The question is at which biaxial strain in the (001) plane the density of CoCuRu2 (Pmmm) comes to 10.522 g/cm³ to within 0.030 g/cm³. It is answered by calculations with MACE-MPA-0 in MACE 0.3.16. Only the settings -3, -1.5, 0, +1.5 and +3 % are available for the calculations.

Starting at 0 %, the calculation yields 10.677 g/cm³.

The current result is too high. It is known that stretching a crystal usually lowers its density, so the search moves to +3 %, where the value is 10.339 g/cm³.

Drawing a straight line through the two latest results puts the target near +1.4 %, so the next run is at +1.5 %. It gives 10.516 g/cm³.

The value is within the tolerance, which ends the search after three runs.

For reference, the complete set of runs is given below in the order of execution.

```
strain (%)	density (g/cm³)
0	10.677
3	10.339
1.5	10.516
```